# Search among crystals that contain scandium by effective electron mass

This section searches 10 crystals that contain scandium for one with an effective electron mass of 0.324 mₑ, within 0.020 mₑ, calculating one candidate at a time with LDA in CP2K 2026.2. The table below lists the minimum direct gap of each candidate, taken from earlier calculations.

| candidate | minimum direct gap (eV) |
|---|---|
| ScInN2 (Pmn2_1) | 1.717 |
| ScGaN2 (R-3m) | 2.845 |
| ScIn2BN4 (Cm) | 0.750 |
| Sc2AlInN4 (Pmmm) | 0.692 |
| ScAlN2 (R-3m) | 2.454 |
| ScBS3 (R-3c) | 1.728 |
| ScInN2 (R-3m) | 2.713 |
| ScInN2 (I4_1/amd) | 1.858 |
| ScAl2In2N5 (R3m) | 1.266 |
| Sc4InN5 (R-3m) | 1.292 |

Earlier results for crystals that contain scandium show that those with a larger minimum direct gap mostly also have a larger effective electron mass. This guides the choice of candidates.

For ScInN2 (I4_1/amd), the first candidate, the result is 0.224 mₑ. Too low. Moving to a larger minimum direct gap, the next choice is ScAlN2 (2.454 eV), which yields 0.338 mₑ. This is the crystal that was looked for, and the search ends here.